The target is a shear modulus of 48 GPa, with a tolerance of 2 GPa. The candidates are 9 crystals that contain tin. The shear modulus comes from SevenNet-l3i5 calculations in SevenNet, one crystal at a time.

Below is the formation energy for every candidate. These values were calculated earlier.

| candidate | structure | formation energy (eV/atom) |
|---|---|---|
| ZrGe2SnO6 | P4/mmm | -1.454 |
| ZrSnPb2O6 | R3m | -1.916 |
| ZnSnO3 | Cm | -1.372 |
| CuAgSn2 | Pmma | 0.021 |
| Ge3Sn4Pb | P3m1 | 0.073 |
| ZnIn2SnO6 | R-3 | -1.474 |
| ZnCdGeSnO6 | R3 | -1.459 |
| HfGe2SnO8 | P2 | -2.022 |
| BaTiSnPbO6 | Aem2 | -2.216 |

Among crystals that contain tin, those with a higher formation energy mostly have a lower shear modulus. The search uses this as a guide.

HfGe2SnO8 is calculated first. It gives 88 GPa. This is too high. A crystal with a higher formation energy is next: CuAgSn2, with 0.021 eV/atom. It gives 11 GPa. This is too low. A crystal with a lower formation energy is next: ZnSnO3, with -1.372 eV/atom. It gives 27 GPa. Too low. ZrSnPb2O6 is chosen next for its lower formation energy of -1.916 eV/atom. The result is 49 GPa. The crystal meets the target. No further candidates are needed.